**The share of P replaced by As at which AlIn4SbP4 (I-4) reaches a target formation energy**

The question here is which share of P replaced by As gives AlIn4SbP4 (I-4) a formation energy of −0.228 eV/atom, to within 0.001 eV/atom. Calculations with PBEsol, run in Quantum ESPRESSO 7.5, are used to answer it. Within this protocol, a run can be made at each of 0, 25, 50, 75 and 100 %, and at no setting outside this list.

Starting at 25 %, the result is −0.221 eV/atom. The value is too high so far. To learn how it responds, the next run is at 50 %, giving −0.216 eV/atom. The last step went the wrong way, so the next run is at 0 %, on the other side. It gives −0.228 eV/atom. The result lies close enough to the target of −0.228 eV/atom, and the search stops after three runs.